## LiBSe2 (P3m1): reaching a target mean nearest-neighbour distance by varying the biaxial strain in the (0001) plane

This search concerns LiBSe2 (P3m1). We want its mean nearest-neighbour distance to come to 2.067 Å, within 0.001 Å, by choosing the biaxial strain in the (0001) plane. Each setting is calculated with LDA in GPAW 26.7.0. The calculations can be done only at -1.5, 0, +1.5 and +3 %.

The first run is at 0 %. It gives 2.077 Å.

The result so far is too high. We know that stretching a crystal usually moves its atoms apart. So the next run uses -1.5 %. It gives 2.067 Å.

This value is close enough to the target. No further runs are needed.